## Search of crystals of space group R3m for a crystal of given effective electron mass

The aim is to find, among 14 crystals of space group R3m, a crystal with an effective electron mass of 0.35 mₑ, to within 0.04 mₑ. Each candidate is calculated in turn with PBEsol in VASP.

The table below lists the minimum direct gap of every candidate, taken from earlier calculations.

```
candidate    minimum direct gap (eV)
MgZnSe2                         1.57
LiZn5O3F5                       1.84
HfTiPb2O6                       2.69
Zn3Cd2Se4S                      0.75
SiSnC2                          2.11
Zn3PbS4                         1.19
GaIn4P5                         0.47
BaCaBr2F2                       4.66
Mg4Cd4Se3S5                     1.05
KGaTeS                          0.67
MgCd4SeS4                       0.83
BaSrAsI                         1.26
ZrSn2N4                         0.98
InGe3H3O6                       2.39
```

For crystals of space group R3m, earlier results show minimum direct gap and effective electron mass mostly rising together: a larger minimum direct gap usually means a larger effective electron mass. I pick candidates accordingly.

I start with Mg4Cd4Se3S5, which gives 0.17 mₑ. Below the target, so the next candidate should have a larger minimum direct gap. MgZnSe2, at 1.57 eV, gives 0.13 mₑ. MgZnSe2 moved the result further from the target, so the minimum direct gap alone is not a reliable guide. Since the value falls short, I move to a larger minimum direct gap and choose SiSnC2 (2.11 eV). The result is 0.31 mₑ. That puts it within the tolerance of the target, so this is the crystal sought, found after three runs.